The film height of GeBiSbTe4 (single layer) as a function of the biaxial strain in its plane

For GeBiSbTe4 (single layer), the goal is a film height of 10.927 Å within 0.008 Å, and PBEsol calculations in VASP 6.6.1 are used to find the biaxial strain in its plane that achieves it. Because the runs could be performed only at -0.5, 0, +0.5 and +1 %, the search for the wanted value is restricted to these settings.

The first run, at 0 %, gives 11.036 Å.
The value is too high. Because one run cannot indicate the direction, a second one at -0.5 % is needed, and it gives 11.085 Å.
Following a linear estimate of about +1.11 % from the last two runs, we take the closest available setting, +1 %, which gives 10.932 Å.
The result falls within the tolerance, which ends the search after three runs.